The question is which share of Mg replaced by Zn gives Mg3Si2GeP6 (P31m) a lattice parameter a of 6.65 Å, allowing a deviation of 0.01 Å. I answer it with VASP 6.6.1, at the PBEsol level. Calculations can be done at 0, 33.3, 66.7 and 100 % and at no other settings.

The run at 66.7 % comes first and gives 6.61 Å. That is too low, and one run does not show which way to go, so I make a second run at 0 %. It gives 6.71 Å. On a straight line through the last two runs the target lies at about 40 %, so I go to 33.3 %, the nearest setting on offer. It gives 6.67 Å. The target of 6.65 Å lies between the results for 33.3 % and 66.7 %, which are neighbouring settings, but neither result is within the tolerance. The closest is 33.3 %, with 6.67 Å. A straight line between the two results reaches the target at about 44 %.